Calculations with SevenNet-l3i5 in SevenNet 0.13.0 locate the share of Ta replaced by Ti that brings the formation energy of Ta3Si4Ge2 (C222) to −0.524 eV/atom, within 0.008 eV/atom. Values exist only at 0, 33.3, 66.7 and 100 %, with no intermediate settings.

At 66.7 % the result is −0.482 eV/atom. This is too high, and the direction is not yet known, so a second run is made at 33.3 %, giving −0.427 eV/atom. A linear estimate places the target at about 92 %. The run at the nearest setting, 100 %, yields −0.527 eV/atom. As this lies within the tolerance, no further runs are needed. The search took three runs.